Calculations with PBE, performed in Quantum ESPRESSO for one candidate at a time, are used to find which of 12 crystals of space group P-3m1 that contain selenium has a mean nearest-neighbour distance of 2.63 Å to within 0.02 Å.

The candidates are listed below together with their mean atomic mass, which is known beforehand.

| candidate | mean atomic mass (u) |
|---|---|
| GeSn2Se3 | 91 |
| Pb3Te2Se | 159 |
| La2SeO2 | 78 |
| HgPb2Se3 | 142 |
| PtTeSe | 134 |
| AlGaCu2Se4 | 67 |
| Au2Ge2Se5 | 104 |
| TiCrSe2 | 64 |
| HgPt2Se3 | 138 |
| MgCu2SiSe4 | 62 |
| NiPtSe2 | 103 |
| Sc2GaInSe6 | 75 |

In earlier results for crystals of space group P-3m1 that contain selenium, the crystals with a higher mean atomic mass mostly also have a larger mean nearest-neighbour distance. The search makes use of this. NiPtSe2 is calculated first. Its mean nearest-neighbour distance is 2.58 Å. Since the result is too low, the search moves to a higher mean atomic mass. The candidate PtTeSe, whose mean atomic mass is 134 u, gives 2.64 Å. The search among the crystals is therefore complete, with this crystal meeting the target of 2.63 Å.